# Finding the biaxial strain in the (001) plane that gives LaMgNi4 (F-43m) a target strain normal to the plane

For LaMgNi4 (F-43m), we look for the biaxial strain in the (001) plane at which the strain normal to the plane comes to 3.5 % within 0.3 %. All runs use r2SCAN and are done in VASP. Runs can be done at -3, -1.5, +1.5 and +3 %, but not at any setting in between or beyond.

Our starting point is -1.5 %, which gives 1.8 %. The value we have is too low, and we know that a crystal that is stretched in a plane usually gets thinner across it. That points us to -3 %. This run gives 3.6 %.

This result is close enough, so no further runs are needed. Exactly 3.5 % would correspond to about -2.92 %, interpolating between the runs.